**A target Debye temperature among crystals of two elements**

The aim is to find, among 8 crystals of two elements, one whose Debye temperature comes to 378.29 K, within 10.00 K. I ran PBE in SIESTA 5.4.2 for one candidate at a time. Here are the candidates with their volume per atom, as found in earlier calculations:

| candidate | structure | volume per atom (Å³) |
|---|---|---|
| Si3Sn | P-4m2 | 24.3 |
| MnSe | wurtzite | 26.1 |
| HfO2 | fluorite | 11.0 |
| Cd3Cu | Cu3Au type | 18.6 |
| CuAu3 | Cu3Au type | 16.7 |
| HfN | rock salt | 11.8 |
| MgSe | wurtzite | 27.5 |
| PdO | P4_2/mmc | 13.0 |

In my earlier results for crystals of two elements, those with a larger volume per atom mostly have a lower Debye temperature. I used this to guide the choice, but only within crystals of two elements.

I started with HfO2, whose Debye temperature came out as 525.88 K. The value lies above the target, so I went on to Cd3Cu, whose volume per atom is larger (18.6 Å³). It gave 168.37 K. A straight line through the last two results puts the target at a volume per atom of about 14.1 Å³. Of the candidates left, PdO comes nearest with 13.0 Å³, and it gave 303.68 K. The result was below the target, so the next run was HfN, with its smaller volume per atom of 11.8 Å³. It gave 490.23 K. After four runs, I stopped the search without a match. Judging from the results so far and the rule that guided the search, the wanted crystal should have a volume per atom between 11.8 Å³ and 13.0 Å³, but none of the untried candidates lies in that range. The closest result was that of PdO, at 303.68 K.